Finding the share of In replaced by Ga that gives AlIn5Sb6 (Pm) a chosen lattice parameter a

The share of In replaced by Ga is varied until the lattice parameter a of AlIn5Sb6 (Pm) comes to 7.4256 Å, within 0.0200 Å. The runs use LDA in VASP. A run can be set up at 0, 40, 60, 80 and 100 %, but not at any other setting.

A first run at 60 % gives 7.6040 Å. The value lies above the target. Since the direction is not yet known, a second run follows at 0 %. It gives 7.8186 Å. This went the wrong way. The search turns to the other side, at 100 %, which gives 7.4172 Å. This is within the tolerance. The search is complete.

The runs above are gathered in one table, in the order of calculation.

| share replaced (%) | a (Å) |
|---|---|
| 60 | 7.6040 |
| 0 | 7.8186 |
| 100 | 7.4172 |